### Search over pressure for a specified volume per atom of BaMgSe2 (R-3m)

This entry records a search for the pressure at which BaMgSe2 (R-3m) has a volume per atom of 25.47 Å³, to within 0.10 Å³. All runs use PBE in Quantum ESPRESSO. It should be recorded that runs were possible at 0, 2, 4 and 6 GPa and at no other settings.

At 2 GPa, the result was 27.14 Å³. It is known that pressure lowers the volume per atom. As the present value is too high, the search moved to 6 GPa, which gave 25.42 Å³. The result agrees with the target of 25.47 Å³ within the tolerance, so no further runs are needed. The search took two runs.